Which biaxial strain in the (001) plane brings the mean nearest-neighbour distance of Cu3PS4 (Pm) to 2.1705 Å within 0.0010 Å? Runs with r2SCAN in VASP answer this. The search is limited to -1.6, -0.8, 0, +0.8 and +1.6 %. Runs at other settings are not possible.

A first calculation at +0.8 % returns 2.1780 Å.

Because stretching a crystal usually moves its atoms apart, a result that is too high calls for a move toward -0.8 %. That run gives 2.1686 Å.

The results at -0.8 % and +0.8 % bracket the target. The run at 0 %, in between, gives 2.1735 Å.

We found no setting within the tolerance. The target of 2.1705 Å lies between the values for -0.8 % and 0 %. Of these, -0.8 % is closer, at 2.1686 Å. Interpolating between the two gives roughly -0.49 %.